## Going through films that contain tantalum for one with the wanted density of states at the Fermi level

We want a crystal with a density of states at the Fermi level of 1.522 states/eV per atom, within 0.040 states/eV per atom, from a list of 9 films that contain tantalum. Method: PBEsol, program: unnamed code, one candidate per run. Earlier calculations give the mean nearest-neighbour distance for all candidates, collected in this table.

<table>
<tr><th>candidate</th><th>crystal structure</th><th>film</th><th>mean nearest-neighbour distance (Å)</th></tr>
<tr><td>TaNbSe8(110)</td><td>P422</td><td>16.7 Å</td><td>2.503</td></tr>
<tr><td>ZrTa(010)</td><td>Cmmm</td><td>11.9 Å</td><td>2.854</td></tr>
<tr><td>Ti2TaVSi4(010)</td><td>–</td><td>10 Å, V at the surface</td><td>2.450</td></tr>
<tr><td>TaNbN2(11-20)</td><td>P-6m2</td><td>10.3 Å</td><td>2.115</td></tr>
<tr><td>HfTi2TaSi4(010)</td><td>–</td><td>10 Å, Hf at the surface</td><td>2.475</td></tr>
<tr><td>TiTaSi2(010)</td><td>–</td><td>10 Å, Ta at the surface</td><td>2.460</td></tr>
<tr><td>ScTaRu2(110)</td><td>Heusler</td><td>11.1 Å</td><td>2.636</td></tr>
<tr><td>Ta2Nb3Si5C10(11-20)</td><td>–</td><td>8 Å, Ta at the surface</td><td>1.900</td></tr>
<tr><td>Ta5Nb(100)</td><td>P2/m</td><td>8.5 Å</td><td>2.690</td></tr>
</table>

The choice is guided by earlier results for films that contain tantalum, where a larger mean nearest-neighbour distance mostly came with a higher density of states at the Fermi level.

Run 1 is TiTaSi2(010), and the density of states at the Fermi level comes out as 0.515 states/eV per atom.

That falls short. Trying a larger mean nearest-neighbour distance with ZrTa(010) (2.854 Å) gives 1.540 states/eV per atom.

This is the crystal we were looking for, found after two runs.